Aim: among 12 crystals of space group Pmm2, find one with an effective hole mass of 0.24 mₑ, within 0.05 mₑ. Candidates are calculated one by one with PBEsol in CP2K.

The minimum direct gap of every candidate is already known from earlier calculations. The values are these.

```
candidate    minimum direct gap (eV)
Zr3TiO8                          2.8
Ca2ZrTiO6                        3.0
Ga3AlAs4                         0.5
ZrHf2SnO8                        2.4
Hf2PdPtSiGe                      1.0
HfSnPb2O6                        2.2
Al4SbAsP2                        0.6
Ba2SrZr3O9                       3.4
Al5GaAs6                         1.4
BaHf2PbO6                        3.7
B4SbAsP2                         0.7
Sc2AlIn3N6                       1.1
```

Earlier results suggest a rule for crystals of space group Pmm2. Those with a larger minimum direct gap mostly show a larger effective hole mass, and the next candidate is picked accordingly.

For BaHf2PbO6, the first candidate, the effective hole mass is 0.65 mₑ.

That is too high, so next comes a crystal with a smaller minimum direct gap: Ca2ZrTiO6, at 3.0 eV. It gives 1.63 mₑ.

This breaks the rule of thumb, as Ca2ZrTiO6 lies further from the target. Minimum direct gap is not everything, so the search carries on. Since the value is too high, Ga3AlAs4 is chosen for its smaller minimum direct gap of 0.5 eV. Its result is 0.09 mₑ.

On a linear estimate the target needs a minimum direct gap of about 0.7 eV. Among the remaining candidates, B4SbAsP2 is closest at 0.7 eV. Its result is 0.27 mₑ.

This is the crystal in question, and the search ends.